Finding the biaxial strain in its plane that gives InBi2SbTe6 (single layer) the wanted film height

We looked for the biaxial strain in its plane at which the film height of InBi2SbTe6 (single layer) comes to 7.427 Å, give or take 0.006 Å. All runs were done with MACE-MPA-0 in MACE 0.3.16. We only have calculations at 0, +0.5, +1 and +1.5 %, so those are the settings to choose from.

We start at 0 %, which gives 7.502 Å. An extreme setting was tried first. The value there is too high. Only one direction is left open. Setting +0.5 % is run next. It yields 7.465 Å. A linear estimate from the last two runs points to about +1.01 %. We use +1 %, the closest setting available, and get 7.428 Å. It is within the tolerance, so the search is done after three runs.